**Finding the pressure at which SiGe7 (Cm) reaches a target volume per atom**

The question is at what pressure the volume per atom of SiGe7 (Cm) equals 21.73 Å³, give or take 0.06 Å³. Each run is a PET-OMAD-S calculation in UPET. The choice is limited to 0, 1, 2 and 4 GPa. Settings in between can't be run.

The search begins at 0 GPa, with a result of 22.35 Å³. We are too high at the moment. Since pressure lowers the volume per atom, 1 GPa is the sensible next step. It comes out at 22.05 Å³. Going by a straight line through the last two results, the target should be near 2.1 GPa. At 2 GPa, the nearest setting, we get 21.76 Å³. That is within the tolerance, so the search stops here.